Here's a search for the volume per atom at which BBi (zinc blende) has a band gap of 0.38 eV (tolerance 0.02 eV). All runs are PBE, done in VASP. Runs are limited to 9.889, 20.395, 20.681 and 21.656 Å³, and no other settings are available.

The first setting tried is 21.656 Å³, which gives 0.00 eV. That first value was too low, and because it came from the setting at the edge of the range, there's just one direction left to try. 20.681 Å³ came next and gave 0.28 eV. Drawing a straight line through the last two results puts the target at roughly 20.33 Å³. The closest available setting, 20.395 Å³, gives 0.38 eV. Good enough, as it's inside the tolerance, and the search ends there.